Using PBE in VASP 6.6.1, we calculate the density of 12 crystals of space group Pmmn one by one until one reaches 3.96 g/cm³, within 0.30 g/cm³. Each candidate's mean atomic mass is known from the start and appears in the following table.

<table>
<tr><th>candidate</th><th>mean atomic mass (u)</th></tr>
<tr><td>ZnSe3</td><td>75.57</td></tr>
<tr><td>TiNCl</td><td>32.44</td></tr>
<tr><td>Hf</td><td>178.49</td></tr>
<tr><td>SnO</td><td>67.35</td></tr>
<tr><td>Cd3C</td><td>87.31</td></tr>
<tr><td>Ag</td><td>107.87</td></tr>
<tr><td>KBr</td><td>59.50</td></tr>
<tr><td>InH</td><td>57.91</td></tr>
<tr><td>LaBe2</td><td>52.31</td></tr>
<tr><td>NaH</td><td>12.00</td></tr>
<tr><td>LiSe</td><td>42.96</td></tr>
<tr><td>LaAgS2</td><td>77.72</td></tr>
</table>

Within crystals of space group Pmmn, the density has mostly been higher where the mean atomic mass is higher, according to earlier results. This rule, limited to crystals of space group Pmmn, steers the choice of candidates.

1. The search starts with NaH, which gives 1.43 g/cm³.
2. Because this is too low, we try LiSe, which has a higher mean atomic mass (42.96 u), and obtain 3.99 g/cm³.

This is close enough to 3.96 g/cm³, so this crystal is the answer to the search.